# How to screen crystals that contain lanthanum for a target product of resistivity and mean free path

Using PBE in VASP 6.6.1, we will calculate the product of resistivity and mean free path of 8 crystals that contain lanthanum one by one until we find one at 13.860 ×10⁻¹⁶ Ω m², allowing a deviation of 0.200 ×10⁻¹⁶ Ω m².

Earlier calculations give the Fermi velocity of each candidate, listed in the table below.

```
candidate   structure  mean Fermi velocity (×10⁵ m/s)
LaC2           I4/mmm                           7.108
LaMg        CsCl type                           3.431
LaTl3      Cu3Au type                           5.872
LaS         rock salt                           6.774
LaGa2          P6/mmm                           4.766
LaIn3      Cu3Au type                           5.915
LaSn3      Cu3Au type                           5.941
LaSe        rock salt                           6.517
```

Since earlier results for crystals that contain lanthanum show that a higher Fermi velocity mostly comes with a smaller product of resistivity and mean free path, the Fermi velocity gives us a hint about where to look.

First on the list is LaIn3, which gives a product of resistivity and mean free path of 12.250 ×10⁻¹⁶ Ω m².

This is too low, so a crystal with a lower Fermi velocity is taken next: LaTl3, with 5.872 ×10⁵ m/s. It gives 13.335 ×10⁻¹⁶ Ω m².

Because the result is too low, we choose LaGa2, whose Fermi velocity of 4.766 ×10⁵ m/s is lower. Its result is 17.492 ×10⁻¹⁶ Ω m².

So far the search has not found a match. From the results and the rule that guided the search, the crystal we want should have a Fermi velocity between 4.766 ×10⁵ m/s and 5.872 ×10⁵ m/s, yet none of the remaining candidates falls in that range. The closest result came from LaTl3, with 13.335 ×10⁻¹⁶ Ω m².